Which of 12 crystals of four elements has a mean nearest-neighbour distance of 1.911 Å, within 0.020 Å? The mean nearest-neighbour distance is calculated for one candidate at a time with MACE-MPA-0+D3(BJ) in MACE 0.3.16.

For all candidates the mean atomic mass is available in advance:

| candidate | mean atomic mass (u) |
|---|---|
| LaY2AlO6 (Cm) | 44.0 |
| SiGe3C2O4 (C2) | 33.4 |
| ScGaIn2P4 (P3m1) | 58.5 |
| NaAl2AgSe4 (I-4) | 62.6 |
| Sc2AlIn2N5 (C2/m) | 41.7 |
| Cu2ZnSnS4 (I-4) | 54.9 |
| AlIn2Cu3O6 (C2/m) | 45.3 |
| La2LuYO6 (Pm) | 63.8 |
| Hf2TiSnO8 (P2) | 54.3 |
| BaSn2PbO6 (Amm2) | 67.8 |
| Ga8Te2Se3S3 (P3m1) | 71.6 |
| ZrHf2TiS8 (P2/m) | 62.7 |

In earlier results for crystals of four elements, those with a higher mean atomic mass have mostly shown a larger mean nearest-neighbour distance. The search makes use of this. The first candidate is Hf2TiSnO8, with a mean nearest-neighbour distance of 2.009 Å. The value lies above the target, so AlIn2Cu3O6, whose mean atomic mass of 45.3 u is lower, is calculated next, giving 1.912 Å. The result falls within the tolerance of the target, so this is the crystal being sought.